# Searching crystals of four elements for a given band gap

Problem: find a crystal among 12 crystals of four elements with a band gap of 1.78 eV, within 0.20 eV. Method: calculate the band gap with revPBE in Quantum ESPRESSO, candidate by candidate. These calculations use structures that had already been relaxed with r2SCAN.

The following table gives the known mean atomic mass for each candidate.

```json
[
  {"candidate": "Sc6AlIn3N10", "structure": "Amm2", "mean atomic mass (u)": 39.1},
  {"candidate": "TiRuMo2N2", "structure": "Imm2", "mean atomic mass (u)": 61.5},
  {"candidate": "MgZnCd2S4", "structure": "P3m1", "mean atomic mass (u)": 55.3},
  {"candidate": "WMoS2O2", "structure": "Cmmm", "mean atomic mass (u)": 62.7},
  {"candidate": "NaLaTi2O6", "structure": "Fm-3m", "mean atomic mass (u)": 35.4},
  {"candidate": "NaLaZr2O6", "structure": "Fm-3m", "mean atomic mass (u)": 44.0},
  {"candidate": "Zn3Cd3TeS5", "structure": "P3m1", "mean atomic mass (u)": 68.4},
  {"candidate": "Hf2V2Si3Ge", "structure": "Pm", "mean atomic mass (u)": 77.0},
  {"candidate": "Zn3Pb3TeS5", "structure": "P3m1", "mean atomic mass (u)": 92.1},
  {"candidate": "HfTiTa2Si8", "structure": "Cm", "mean atomic mass (u)": 67.7},
  {"candidate": "BaSrHf2O6", "structure": "P4/mmm", "mean atomic mass (u)": 67.8},
  {"candidate": "HfSi2GeO8", "structure": "C222", "mean atomic mass (u)": 36.3}
]
```

Earlier results for crystals of four elements show that those with a higher mean atomic mass mostly have a smaller band gap. This guides the choice.

Our first choice is HfTiTa2Si8, and its band gap is 0.00 eV. To bring the value up, we pick a crystal whose mean atomic mass is lower: NaLaZr2O6, at 44.0 u. The result is 2.40 eV. A straight line through the last two results puts the target at a mean atomic mass of about 50.1 u. Among the remaining candidates, MgZnCd2S4 comes nearest, with 55.3 u, and gives 1.65 eV. This is the crystal we were looking for, so the search ends here.